The biaxial strain in the plane normal to [001] is adjusted until the volume per atom of CaSi2 (I4_1/amd) lies within 0.2 Å³ of 19.6 Å³. Each run uses PBEsol as implemented in the unnamed plane-wave code. The search is restricted to -3.39, -2.91, 0 and +1.34 %, since runs are possible at these settings alone.

The initial setting is 0 %. It gives 20.0 Å³. The value obtained so far was too high. It is known that stretching a crystal usually gives it more volume. The next run therefore used -2.91 %, on the side this points to. It gave 19.1 Å³. The target of 19.6 Å³ is not reached within the tolerance by any available setting. It lies between the results for -2.91 % and 0 %, which are neighbours in the range. The result for 0 % is nearer, at 20.0 Å³. A linear estimate puts the target at about -1.29 %.